For Fe3Co4Pt (Cmmm), the strain along [001] under uniaxial stress is varied until the volume per atom is within 0.006 Å³ of 11.632 Å³. All runs use PBEsol in GPAW. No runs are provided outside the set -2.4, -1.2, 0, +1.2 and +2.4 %.

At 0 %, the first calculation yields 11.602 Å³.

+2.4 % is chosen next. The value so far is too low, and stretching a crystal usually gives it more volume. The run with +2.4 % gives 11.666 Å³.

A straight line through the last two runs reaches the target at about +1.1 %. The nearest available setting is +1.2 %, which gives 11.632 Å³.

This is within the tolerance, and the search ends.